A crystal with a chosen formation energy from among crystals that contain gallium

Among 11 crystals that contain gallium, we look for a formation energy of −0.1770 eV/atom, allowing 0.0200 eV/atom. Candidates are calculated one after another with PET-MAD-S 1.6 in UPET.

From earlier calculations, the candidates have the following values of mean nearest-neighbour distance.

\begin{tabular}{lr}
\hline
candidate & mean nearest-neighbour distance (Å) \\
\hline
GaSb (rock salt) & 2.8697 \\
GaIn2AsP2 (Cc) & 2.4476 \\
LiGa2Ge (Heusler) & 2.8396 \\
AlGaInAs3 (I4mm) & 2.5426 \\
YGa2BN4 (P3m1) & 1.8404 \\
Ga3AsP2 (P3m1) & 2.3737 \\
GaAuTeSe (P3m1) & 2.5036 \\
Al3GaBiSb3 (Pmm2) & 2.6830 \\
Al3Ga4InSb8 (R3m) & 2.6726 \\
Ga2Te3 (Cc) & 2.6068 \\
Nb2GaC (R-3m) & 2.3460 \\
\hline
\end{tabular}

In earlier results for crystals that contain gallium, candidates with a larger mean nearest-neighbour distance were mostly those with a higher formation energy. This informs which one we try next.

Starting with Ga2Te3, we obtain a formation energy of −0.4194 eV/atom. The value is too low, and GaSb, having a larger mean nearest-neighbour distance of 2.8697 Å, is therefore examined. It gives 0.0634 eV/atom. A linear estimate from the last two points suggests a mean nearest-neighbour distance near 2.7388 Å. Of those left, Al3GaBiSb3, at 2.6830 Å, comes closest and yields −0.1847 eV/atom. This crystal fits the search, and no further candidates need to be checked.